We wish to determine the biaxial strain in the (001) plane for which Hf4Ni7Ge6 (Im-3m) has a density of 10.8 g/cm³, allowing a tolerance of 0.1 g/cm³. Each trial is a calculation with r2SCAN, carried out in VASP 6.6.1. The admissible settings for a run are 0, +1.5, +3 and +4.5 %. No other values can be treated.

Starting at +1.5 %, we obtain 10.6 g/cm³.

Because stretching a crystal usually lowers its density, a result that is too low tells us on which side of the current setting to look. The next run uses 0 % and yields 10.8 g/cm³.

The result therefore meets the target within the tolerance. In total, two runs were needed.